Using PBE in SIESTA, we work through 13 crystals that contain ruthenium, one at a time, in search of a mean nearest-neighbour distance of 2.6698 Å within 0.0200 Å.

The mean atomic mass of each candidate is already known and appears in the following table.

| candidate | structure | mean atomic mass (u) |
|---|---|---|
| CuRuW2 | I4/mmm | 133.07 |
| TaCo2Ru | P4/mmm | 99.97 |
| Co2Ni2RuSi10 | Imm2 | 41.14 |
| Ni2RuGe | Heusler | 72.77 |
| RuGe | CsCl type | 86.85 |
| HfTiRu2O8 | P2/m | 46.37 |
| AgIrRuMo | P3m1 | 124.28 |
| NbRu | R-3m | 96.99 |
| Ru4Si3Ge | R3 | 70.15 |
| Lu2CoRu5B4 | Cmmm | 79.79 |
| RuSnS4 | Cmmm | 58.00 |
| Ru4Ge3C | R3 | 79.27 |
| BaRu2PbO6 | P4/nbm | 64.27 |

For crystals that contain ruthenium, earlier results link a higher mean atomic mass to a mostly larger mean nearest-neighbour distance, and the search relies on this link.

Our first calculation, for Ru4Si3Ge, gives a mean nearest-neighbour distance of 2.4198 Å. We continue with NbRu, whose mean atomic mass is higher at 96.99 u, because the last result is too low. This yields 2.7804 Å. A linear estimate from the last two results places the target near a mean atomic mass of 88.76 u. The nearest remaining candidate is RuGe (86.85 u), which yields 2.6459 Å. None of the untried candidates has a mean atomic mass between 86.85 u and 96.99 u, the range in which the results so far and the search rule place the wanted crystal. The search therefore ends after three runs without finding it. The closest value belongs to RuGe, at 2.6459 Å.